Of 13 crystals of space group Amm2 that contain phosphorus, which reaches a volume per atom of 19.22 Å³, within 0.30 Å³? Calculations with rVV10 in the unnamed code answer this, one candidate at a time. Known mean atomic mass of the candidates:

| candidate | mean atomic mass (u) |
|---|---|
| InB2PN2 | 32.6 |
| AlBPN | 20.7 |
| AlBP2 | 24.9 |
| GaB2Sb2P | 61.0 |
| GaB2As2P | 45.4 |
| B2PN | 16.7 |
| B3SbP4 | 34.8 |
| ScB3P4 | 25.2 |
| InB3P4 | 33.9 |
| AlB2PN2 | 17.9 |
| AlB2P3 | 23.6 |
| GaB2PN2 | 25.1 |
| GaBPN | 31.4 |

For crystals of space group Amm2 that contain phosphorus, earlier results link a higher mean atomic mass to a larger volume per atom in most cases. The choice follows this rule.

For AlBP2, the first candidate, the volume per atom is 20.53 Å³.

This is too high, so the next candidate has a lower mean atomic mass: AlB2PN2, with 17.9 u. It gives 13.33 Å³.

Following a linear estimate, the target should lie at a mean atomic mass of about 23.6 u. No remaining crystal is closer to this than AlB2P3, at 23.6 u. Its result is 19.11 Å³.

This is within the tolerance, and the search stops at this crystal after three runs.